The task is to pick, from 11 crystals of space group Imm2 that contain carbon, a crystal whose longitudinal speed of sound is 7.84 km/s, within 0.09 km/s. The longitudinal speed of sound is computed with PET-MAD-S 1.6 in UPET 0.3.1, one candidate after another. For each candidate we already have the mean nearest-neighbour distance from earlier calculations:

| candidate | mean nearest-neighbour distance (Å) |
|---|---|
| ZrHf4C4N | 2.2905 |
| Ge2SnC3 | 2.0075 |
| Si4GeC5 | 1.8935 |
| TaNbVC3 | 2.1587 |
| Zr4NbC3N2 | 2.2830 |
| Ge3Sn2C | 2.2329 |
| HfTi2CN2 | 2.1496 |
| HfTaNbC3 | 2.2399 |
| TaNbC2 | 2.2738 |
| TaNbCN | 2.2408 |
| ZrHf4CN4 | 2.2545 |

Earlier results for crystals of space group Imm2 that contain carbon suggest that a larger mean nearest-neighbour distance usually goes with a lower longitudinal speed of sound, and we use that to guide the choice.

1. The first candidate, Ge3Sn2C, gives 4.47 km/s.
2. That is too low, so the next candidate should have a smaller mean nearest-neighbour distance: Si4GeC5, with 1.8935 Å. It gives 10.59 km/s.
3. A straight line through the last two results puts the target at a mean nearest-neighbour distance of about 2.0460 Å. Of the remaining candidates, Ge2SnC3 is closest, at 2.0075 Å, and it gives 7.27 km/s.

At this point there is nothing left to try. The rule we used, together with the values already in hand, puts the mean nearest-neighbour distance of the wanted crystal between 1.8935 Å and 2.0075 Å, with 7.84 km/s as the aim. None of the untried candidates has a value in that range. For reference, Ge2SnC3 came closest at 7.27 km/s.